# Which pressure brings AlB7N8 (Imm2) to the target minimum direct gap?

We want the pressure that brings the minimum direct gap of AlB7N8 (Imm2) to 2.658 eV, allowing 0.008 eV either way. Calculations with PBE+D3(BJ) in Quantum ESPRESSO 7.5 settle this. The settings we can compute are limited to 0, 1.5, 3 and 6 GPa.

At 6 GPa, the first run gives 2.502 eV. A first run at the outermost setting gave a value that was too low. The only way to go from there is toward the other end, so we tried 1.5 GPa next and got 2.587 eV.

We are getting closer but have not reached the target yet, so we continue to 0 GPa, which gives 2.653 eV. With that, the result is within the tolerance and the search is done.